Using PBEsol in FLEUR, I looked for the biaxial strain in the (10-10) plane at which the Fermi velocity of PtPb (NiAs type) equals 8.125 ×10⁵ m/s to within 0.020 ×10⁵ m/s. The settings available to me were limited to -1, -0.5, 0, +0.5 and +1 %.

My first run, at 0 %, gives 8.026 ×10⁵ m/s.
That is too low, and one run does not tell me which way to go, so I tried +0.5 % next. It gives 7.910 ×10⁵ m/s.
The linear estimate from the last two runs is about -0.43 %. The nearest setting I can use is -0.5 %, which gives 8.133 ×10⁵ m/s.
That meets the target: at -0.5 %, the value is 8.133 ×10⁵ m/s, after three runs in total.